### Volume per atom of MgZn3O4 (Cmc2_1) as a function of share of Zn replaced by Cd

For MgZn3O4 (Cmc2_1), the share of Zn replaced by Cd is to be found at which the volume per atom equals 14.524 Å³ to within 0.200 Å³. The question is answered by calculations with r2SCAN, using VASP. No settings other than 0, 16.7, 66.7, 83.3 and 100 % were considered in the calculations.

The search is started at 0 %, where 11.851 Å³ is obtained. The extreme setting used first gave too low a value. Consequently, only the settings on one side were left to be tried, and the run with 66.7 % followed, yielding 13.969 Å³. The target is estimated at about 84 % by a straight line through the two latest runs. The nearest setting that can be used is 83.3 %, and it gives 14.554 Å³. The deviation from the target is within the tolerance. The search was therefore closed.